This section looks for the biaxial strain in the (001) plane at which the density of ZrN (rock salt) is 7.286 g/cm³, within 0.010 g/cm³. All runs use PET-OMat-S in UPET. Calculations can be carried out only at the following settings: -2.25, -1.5, -0.75 and 0 %.

At 0 %, the first run gives 7.200 g/cm³. Because stretching a crystal usually lowers its density, a value that is too low indicates which side to search next. The choice is −1.5 %, giving 7.365 g/cm³. Using a straight line through the last two runs, the estimate is about −0.78 %. The nearest setting, −0.75 %, yields 7.281 g/cm³. This is within the tolerance of the target, and the search ends.